Matching a target surface energy within a set of films that contain calcium

Which of 10 films that contain calcium has a surface energy of 0.77 J/m², within 0.02 J/m²? To find out, we calculate the surface energy for one candidate after another with SevenNet-0 in SevenNet 0.13.0.

The table below collects the mean nearest-neighbour distance for every candidate, taken from earlier calculations.

```
candidate,crystal structure,film,mean nearest-neighbour distance (Å)
CaZrSb2(11-20),R-3m,4.2 Å,2.9328
CaZrO3(100),Pnma,8.7 Å,2.1055
SrCaTeS(11-20),R3m,4.4 Å,2.7975
CaMnSi(100),P4/nmm,5.9 Å,2.5332
CaSi2(11-20),R-3m,7.6 Å,2.6064
CaNiGe(100),P4/nmm,10.3 Å,2.5475
CaMg2Sb2(10-11),P-3m1,10.6 Å,2.8981
Ca2NF(11-20),R-3m,5.3 Å,2.3166
CaBi2(001),Cmcm,9.1 Å,3.1484
CaTiBePb2(100),P4/nmm,9.0 Å,2.6718
```

The choice is guided by a pattern seen in earlier results for films that contain calcium: a larger mean nearest-neighbour distance mostly comes with a lower surface energy. The first candidate is CaTiBePb2(100), and its surface energy comes out as 0.53 J/m². Below target. A candidate with a smaller mean nearest-neighbour distance is taken: CaMnSi(100), mean nearest-neighbour distance = 2.5332 Å, giving 0.94 J/m². The linear estimate from the last two results is a mean nearest-neighbour distance of about 2.5907 Å, so we take CaSi2(11-20), whose mean nearest-neighbour distance of 2.6064 Å is nearest among those left. It gives 0.78 J/m². This is the crystal we were looking for, so the search ends here, after three runs.